I search for the biaxial strain in the (110) plane at which the volume per atom of MgF2 (rutile) comes to 10.879 Å³, accepting a deviation of 0.030 Å³. Each run is an LDA calculation in CP2K. The settings available to me are 0, +1, +2 and +3 %, and nothing in between.

The first run, at 0 %, gives 10.712 Å³.

With the value too low, I use the fact that stretching a crystal usually gives it more volume and pick +1 % next. This gives 10.889 Å³. The result lies within the tolerance, and I end the search.